Target: a lattice parameter b of 6.886 Å for Zr2HfGeO8 (Amm2), to within 0.003 Å, by varying the pressure. Calculations were done with PET-OMat-S+D3(BJ) in UPET. The settings open to us are limited to 0, 1.5, 3, 4.5 and 6 GPa.

Starting at 1.5 GPa, we obtain 6.924 Å. The value so far is too high. Since pressure usually shortens the lattice parameters, the next run uses 4.5 GPa, which gives 6.897 Å. A straight line through the last two runs reaches the target at about 5.7 GPa. The nearest available setting is 6 GPa, which gives 6.885 Å. That is within the tolerance of the target, so the search stops here.